Among 8 crystals that contain yttrium, a crystal with a transverse speed of sound of 2.004 km/s (tolerance 0.050 km/s) is sought. Candidates are calculated one after the other with SevenNet-l3i5 using SevenNet. In the following table, the volume per atom known from earlier calculations is shown for each candidate.

<table>
<tr><th>candidate</th><th>structure</th><th>volume per atom (Å³)</th></tr>
<tr><td>YInN2</td><td>I4_1/amd</td><td>14.0</td></tr>
<tr><td>GdYTe2</td><td>P-6m2</td><td>30.2</td></tr>
<tr><td>LaYTa2O8</td><td>C2</td><td>13.4</td></tr>
<tr><td>Li3La2YO6</td><td>C2/m</td><td>17.2</td></tr>
<tr><td>LuYV2O8</td><td>I-4</td><td>11.9</td></tr>
<tr><td>YBiSeO2</td><td>Cmcm</td><td>18.8</td></tr>
<tr><td>YCoNi3B</td><td>C222</td><td>12.4</td></tr>
<tr><td>Y3TiO6</td><td>R3</td><td>13.8</td></tr>
</table>

For crystals that contain yttrium, a lower transverse speed of sound has mostly been found together with a larger volume per atom in earlier results, and candidates are chosen on this basis. Starting with LaYTa2O8, the result is 2.818 km/s. As the value lies above the target, YBiSeO2 is selected, having a larger volume per atom of 18.8 Å³. It gives 1.684 km/s. By a straight line through the last two points, the target lies near a volume per atom of 17.3 Å³. Li3La2YO6, with 17.2 Å³, comes closest and gives 2.476 km/s. On the basis of the results obtained and the rule by which the search was guided, the wanted crystal is expected to have a volume per atom between 17.2 Å³ and 18.8 Å³. No untried candidate falls within this range, and the search is therefore closed without a match. The closest result, 1.684 km/s, was obtained for YBiSeO2.